A target minimum direct gap among crystals of space group C2/m

Among 10 crystals of space group C2/m I want to find one with a minimum direct gap of 2.90 eV, within 0.10 eV. The minimum direct gap is computed with PBEsol in VASP 6.6.1 for one candidate after another. What I have to start with is the mean atomic mass of each candidate, listed below.

\begin{tabular}{lr}
\hline
candidate & mean atomic mass (u) \\
\hline
InPOF5 & 32.10 \\
ScAl5N6 & 21.99 \\
Ge3PbO8 & 46.09 \\
Sr2NiTeO6 & 45.75 \\
Bi4PIO4 & 105.78 \\
SiGe7 & 67.06 \\
Ce3SnO8 & 55.59 \\
Li2LuBiS4 & 65.76 \\
Y6AlInN8 & 49.21 \\
Si3CO8 & 18.69 \\
\hline
\end{tabular}

Within crystals of space group C2/m, earlier results point to a trend: the mean atomic mass and the minimum direct gap mostly move in opposite directions. I choose the next candidate with this in mind.

Starting with SiGe7, I get 0.19 eV. Too low, then. I move to Si3CO8, whose mean atomic mass is lower at 18.69 u, and get 3.08 eV. A linear estimate from the last two runs gives a mean atomic mass of about 21.70 u. The closest candidate still available is ScAl5N6, at 21.99 u, and it comes out at 3.14 eV. This goes against the rule of thumb: ScAl5N6 takes me further from the target. So the mean atomic mass is not the whole story, and I keep going. Since the value lies above the target, I choose a crystal with a higher mean atomic mass. This is InPOF5 (32.10 u), which gives 2.94 eV. This is close enough to the target of 2.90 eV, so I stop here with this crystal after four runs.